## Screening crystals that contain calcium by formation energy

Among 12 crystals that contain calcium, one with a formation energy of -2.25 eV/atom, within 0.07 eV/atom, is sought. Each candidate gets a separate SevenNet-l3i5 calculation in SevenNet.

Earlier calculations provide these mean nearest-neighbour distances for the candidates:

```
candidate   structure  mean nearest-neighbour distance (Å)
BaCaAlRuO6      F-43m                                2.106
CaSi2O5          C2/c                                1.747
CaTaNO2          P4mm                                2.053
Ca3PbO          Pm-3m                                2.643
Ca4MnS5         P-6m2                                2.686
Ca2AuO3          C2/m                                2.178
BaCaZr2O6        Imm2                                2.199
Ca2TiSiO6      P4/mmm                                1.980
CaZr2SnS6      P4/mmm                                2.690
CaLi2ZrS4          Pc                                2.576
CaSn2PbO6      P4/mmm                                2.210
CaAg2Ge2       I4/mmm                                2.701
```

Earlier results for crystals that contain calcium show that a larger mean nearest-neighbour distance mostly goes with a higher formation energy. This guides the choice. First calculated is Ca2AuO3: -1.94 eV/atom. Above the target. Next is CaTaNO2, whose mean nearest-neighbour distance is smaller at 2.053 Å, giving -2.31 eV/atom. This crystal is the one sought, and the search ends.